Which of 11 point defects in crystals that contain aluminium has a defect formation energy of 2.50 eV, within 0.30 eV? We calculate the defect formation energy for one candidate at a time, with PBE in Quantum ESPRESSO 7.5.

The outward shift of the neighbours of every candidate is already known from earlier calculations. Here they are.

```
candidate  crystal structure                                               defect  mean outward shift of neighbours (Å)
Al3Co                 P4/mmm                         Co vacancy, cell of 31 atoms                                -0.033
Nb2AlC              P6_3/mmc                          C vacancy, cell of 31 atoms                                 0.010
AlInCu2O4              P-3m1                  Al-on-In antisite, cell of 32 atoms                                -0.190
AlAgRhRu               F-43m                         Ru vacancy, cell of 31 atoms                                -0.108
Al4SbPN2                  Pm                   P-on-Sb antisite, cell of 32 atoms                                -0.220
GaAlN2                  P3m1  N vacancy (next to 3 Al and 1 Ga), cell of 35 atoms                                -0.014
LaAlO3                I4/mcm                  Al-on-La antisite, cell of 40 atoms                                -0.072
Ti2AlN              P6_3/mmc                   N-on-Al antisite, cell of 32 atoms                                -0.018
YAl2N3                 P-3m1                          Y vacancy, cell of 23 atoms                                 0.083
AlSb             zinc blende                         Al vacancy, cell of 31 atoms                                -0.203
InAlN2                   R3m                         Al vacancy, cell of 27 atoms                                 0.386
```

Among point defects in crystals that contain aluminium, a larger outward shift of the neighbours mostly goes with a higher defect formation energy, according to earlier results. The search uses this to pick the next candidate.

The first candidate is the Y vacancy in YAl2N3. Its defect formation energy comes out at 6.12 eV. To bring the value down, we need a smaller outward shift of the neighbours. The Al-on-La antisite in LaAlO3 has -0.072 Å and gives 5.42 eV. That is too high. So the next crystal should have a smaller outward shift of the neighbours. We pick the Al vacancy in AlSb, with -0.203 Å. It gives 2.37 eV. The result is within the tolerance of the target value. This crystal is the answer.